## On the pressure required for a given volume per atom in Ga2SeS (P-6m2)

This page records a search for the pressure that brings the volume per atom of Ga2SeS (P-6m2) to 21.2 Å³ (tolerance 0.1 Å³), using LDA as implemented in the unnamed plane-wave code. The setting may take the values 0, 1, 2 and 3 GPa and no others.

The search begins at 3 GPa, where the result is 20.5 Å³. So far the value is too low. It is known that pressure lowers the volume per atom. The search therefore continues with 2 GPa, and the result is 20.9 Å³. A straight line through the last two runs reaches the target at about 1.2 GPa. The nearest available setting, 1 GPa, gives 21.4 Å³. The results for 1 GPa and 2 GPa, which are neighbours among the available settings, lie on opposite sides of 21.2 Å³, and neither is within the tolerance. The closest result is that of 1 GPa, namely 21.4 Å³. Drawing a straight line between the two results, the target is met at about 1.4 GPa.